**Screening of films with (110) faces that contain platinum by work function**

The task is to find a crystal with a work function of 3.49 eV, within 0.07 eV, among 15 films with (110) faces that contain platinum. Calculations run one by one with PBEsol in VASP.

Earlier calculations give the mean nearest-neighbour distance for every candidate. These values are listed here.

\begin{tabular}{lrrr}
\hline
candidate & crystal structure & film & mean nearest-neighbour distance (Å) \\
\hline
NiPt2RuSi4(110) & – & 9 Å, Ru at the surface & 2.3547 \\
FeCoPt2(110) & Pmmm & 8.7 Å & 2.5637 \\
AlPt2Si(110) & – & 9 Å, Si at the surface & 2.5743 \\
NiPtSiGe(110) & – & 7 Å, Ge at the surface & 2.3662 \\
Al4Ni3Pt(110) & P4/mmm & 8.2 Å & 2.4527 \\
Cu2AgPt(110) & Pmm2 & 8.8 Å & 2.5793 \\
PtIr4(110) & I4/m & 8.6 Å & 2.6258 \\
Co2CuPt(110) & Pmmm & 8.4 Å & 2.4489 \\
AlPt(110) & CsCl type & 6.5 Å & 2.5962 \\
PtReTe2S2(110) & Imm2 & 5.1 Å & 2.3960 \\
LiLu2Pt(110) & Heusler & 9.6 Å & 2.8762 \\
FePt2Mo(110) & P4/mmm & 3.8 Å & 2.5278 \\
ZnCdPt2(110) & P4/mmm & 8.2 Å & 2.6442 \\
Y3Mg2CdPt3(110) & – & 8 Å, Mg at the surface & 2.8480 \\
LuScZnPt(110) & – & 9 Å, Lu at the surface & 2.7683 \\
\hline
\end{tabular}

Among films with (110) faces that contain platinum, a larger mean nearest-neighbour distance mostly goes with a smaller work function. This is known from earlier results. The search uses it to pick candidates.

The search starts with PtReTe2S2(110), which gives 4.92 eV. Too high. So the next pick has a larger mean nearest-neighbour distance. LuScZnPt(110), with 2.7683 Å, gives 3.53 eV. This crystal fits. The search is complete after two runs.